# A screen of crystals of space group R3m for a target Debye temperature

The target is a Debye temperature of 728.65 K, within 7.00 K. The candidates are 13 crystals of space group R3m. One candidate at a time is calculated with PET-OMAD-S in UPET.

Already known for all candidates is the mean atomic mass. It appears in the table.

| candidate | mean atomic mass (u) |
|---|---|
| AlIn3As2P2 | 72.9 |
| ZrVCN | 42.0 |
| Ga5SbAsP3 | 63.8 |
| Al3Ga2As5 | 59.5 |
| GaHgSbTe | 129.9 |
| AlIn4As5 | 86.1 |
| AlIn4Sb2As3 | 95.5 |
| InBSbN | 65.3 |
| Ge4TeSe3 | 81.9 |
| Li2Cd4AuPt | 106.9 |
| GaIn3Sb4 | 112.7 |
| GaInAs2 | 83.6 |
| Mg5Te3Se2 | 66.2 |

For crystals of space group R3m, the mean atomic mass and the Debye temperature tend to move in opposite directions. A higher mean atomic mass usually means a lower Debye temperature. The search uses this pattern.

First, AlIn3As2P2 is calculated. It gives 279.63 K.

The value is too low. The search moves to a lower mean atomic mass. For ZrVCN, with 42.0 u, the result is 728.23 K.

The crystal matches the target within the tolerance. No further candidates are needed.